The entropy at 298 K of crystals of two elements: a search for a wanted value

The task is to find, among 10 crystals of two elements, a crystal with an entropy at 298 K of 24 J/(K·mol of atoms), within 1 J/(K·mol of atoms). We calculate the entropy at 298 K for one candidate after another, with PET-OMAD-S in UPET. Each candidate comes with a known mean atomic mass, listed here.

```
candidate	structure	mean atomic mass (u)
AlNi	C2/m	42.84
AlPt	P2_13	111.03
ZnSe	zinc blende	72.18
SnO2	I4_1/amd	50.24
MnFe	P4/mmm	55.39
NiSb	NiAs type	90.23
Ge5C	I-4m2	62.53
Si3Ge	Fmm2	39.22
TiMo	CsCl type	71.91
LiPd	WC type	56.68
```

In earlier results for crystals of two elements, crystals whose mean atomic mass is higher mostly have an entropy at 298 K that is higher. This gives us a reasonable order in which to try the candidates. The first candidate is LiPd, and its entropy at 298 K comes out as 27 J/(K·mol of atoms). That lies above the target, so we look for a lower mean atomic mass. The choice is AlNi, whose mean atomic mass is 42.84 u, and the result is 25 J/(K·mol of atoms). Since this falls within the tolerance, this crystal is the answer, found after two runs.